At which biaxial strain in its plane does the band gap of ZrSeS (single layer) reach 0.86 eV, within 0.01 eV? Calculations with PBE in Quantum ESPRESSO 7.5 answer this. The geometries used here were relaxed with another method, PBEsol. The available settings are 0, +0.5, +1 and +2 %, and no others.

We begin at 0 % and get 0.61 eV. The first value was too low, and it came from an end setting. Only one direction is open. The next run uses +1 % and gives 0.74 eV.

A linear estimate from the last two runs gives about +1.92 %. The closest setting we can use is +2 %. The result is 0.86 eV. That is close enough. The search took three runs.

For reference, the table below shows each run in turn.

```
strain (%),band gap (eV)
0,0.61
1,0.74
2,0.86
```